At what share of Se replaced by S does the bulk modulus of Zn2AlAgSe4 (I-42m) reach 64 GPa, within 1 GPa? We answer this with PBEsol calculations in the unnamed code. Only 0, 25, 50, 75 and 100 % can be used as settings for the runs.

We started at 25 %, which gives 67 GPa. The value lies above the target, so a second point at 50 % was calculated to fix the direction. It gives 70 GPa.

Wrong direction: the other side, at 0 %, yields 64 GPa. Close enough to 64 GPa, so the search is complete.